## Searching crystals of space group R3m for a chosen mean nearest-neighbour distance

We have 10 crystals of space group R3m and want one with a mean nearest-neighbour distance of 2.367 Å, give or take 0.030 Å. Each candidate gets its own SevenNet-l3i5+D3(BJ) calculation in SevenNet 0.13.0. The mean atomic mass of every candidate is already known, as the table below lists.

```
candidate	mean atomic mass (u)
MoSe2	84.63
Al5AsP4	33.37
MoSeS	68.99
As2Te2Se	96.80
YSc2In2N5	47.85
Zr2BrN2Cl	54.30
YSc5In2N8	40.96
Bi2Te2S	141.04
AlBPN	20.69
Sb2TeSe2	105.81
```

Earlier results for crystals of space group R3m show that those with a higher mean atomic mass mostly have a larger mean nearest-neighbour distance as well. This trend guides the choice of candidates. For YSc2In2N5, the first candidate, the calculation returns 2.312 Å. Too low. We turn to MoSeS, whose mean atomic mass is higher at 68.99 u, and obtain 2.450 Å. A linear estimate places the target at a mean atomic mass of about 56.28 u. The candidate nearest to that is Zr2BrN2Cl, at 54.30 u, and it gives 2.373 Å. This is the crystal the search is after, found after three runs.